Among 14 crystals that contain arsenic, we look for a bulk modulus of 72.33 GPa. Anything within 2.00 GPa will do. The bulk modulus comes from PET-OMat-S calculations in UPET, done for one candidate after another. Earlier calculations give the volume per atom of each candidate. They are listed below.

| candidate | structure | volume per atom (Å³) |
|---|---|---|
| Al3Ga3AsP5 | P1 | 21.30 |
| In6SbAs5 | Cm | 30.79 |
| CuAgAs2Se2 | Pmn2_1 | 24.10 |
| VMoAs2 | P3m1 | 15.82 |
| Ga2In2Sb3As | R3m | 31.54 |
| Ga3As3N8 | Pm | 12.87 |
| Al3As2P | Cm | 22.61 |
| B6Sb5As | P3m1 | 17.64 |
| Ga3AsPN | P2_1 | 18.03 |
| Al3Ga3Sb4As2 | Pm | 27.97 |
| La4TiAs4C | P-6m2 | 32.38 |
| AlGa2In3As6 | C2 | 26.58 |
| AlGaBAs3 | P3m1 | 20.39 |
| AlIn3As2P2 | Pm | 26.29 |

We can use a trend seen in crystals that contain arsenic. Those with a larger volume per atom mostly have a lower bulk modulus.

We begin with AlIn3As2P2. Its calculated bulk modulus is 57.47 GPa. To bring the value up, the next candidate has a smaller volume per atom: Al3As2P (22.61 Å³). The result is 71.59 GPa. So this is the crystal that matches the target of 72.33 GPa. The search ends.